Picking a crystal by its effective hole mass from crystals that contain magnesium

One of 10 crystals that contain magnesium is wanted whose effective hole mass is 0.454 mₑ within 0.040 mₑ. The effective hole mass comes from PBE runs in VASP 6.6.1, one crystal per run.

Earlier calculations give the following band gaps for the candidates.

\begin{tabular}{lrr}
\hline
candidate & structure & band gap (eV) \\
\hline
MgZnCd2Te4 & Ama2 & 0.994 \\
MgZn2Cd2Te5 & R3m & 0.777 \\
MgZn4Te4Se & Imm2 & 1.164 \\
MgZnCd2O4 & Amm2 & 0.591 \\
MgSe & P6\_3mc & 2.546 \\
MgSe & rock salt & 1.754 \\
MgCd3S4 & Amm2 & 1.456 \\
MgTa2SnO8 & Amm2 & 2.193 \\
Mg3SeS2 & P-3m1 & 1.953 \\
Mg4HfN4 & P-43m & 2.288 \\
\hline
\end{tabular}

Among crystals that contain magnesium, a larger band gap has mostly gone with a larger effective hole mass in earlier results, and the search uses this.

MgSe (P6_3mc) comes first and gives 0.563 mₑ. The value exceeds the target, so the next candidate has a smaller band gap. Mg4HfN4, at 2.288 eV, gives 1.237 mₑ. With Mg4HfN4 the result moved the wrong way, which shows that the band gap does not account for everything. Since that is too high, MgZn4Te4Se, with a smaller band gap of 1.164 eV, is next. Result: 0.231 mₑ. A straight line through the last two results gives a target band gap of about 1.413 eV. MgCd3S4, at 1.456 eV, is the closest one left and yields 0.420 mₑ. That is the crystal sought. Search complete after four runs.